Calculations with CHGNet 0.3.0 in the chgnet package were used to find which of 10 crystals of two elements has a volume per atom of 15.1 Å³, within 0.6 Å³. We calculated one candidate at a time. For all candidates, the mean atomic mass is known in advance, as listed below.

```
candidate,mean atomic mass (u)
GaP (wurtzite),50.35
YAs (rock salt),81.91
LaB6 (Pm-3m),29.11
Si3N4 (P6_3/m),20.04
Mn2S3 (R-3c),41.21
Pd3Sn (Cu3Au type),109.49
GaSb (R-3m),95.74
VS (Pnma),41.50
SiO2 (I-4),20.03
FeNi (P4/nmm),57.27
```

Among crystals of two elements, a higher mean atomic mass mostly goes with a larger volume per atom, according to earlier results. We use this to guide the search.

The first candidate was YAs, with a volume per atom of 24.8 Å³. Since the value was above the target, we chose a crystal with a lower mean atomic mass. The choice was Mn2S3, at 41.21 u, which gave 14.7 Å³. It is therefore the crystal that was looked for. The search required two runs.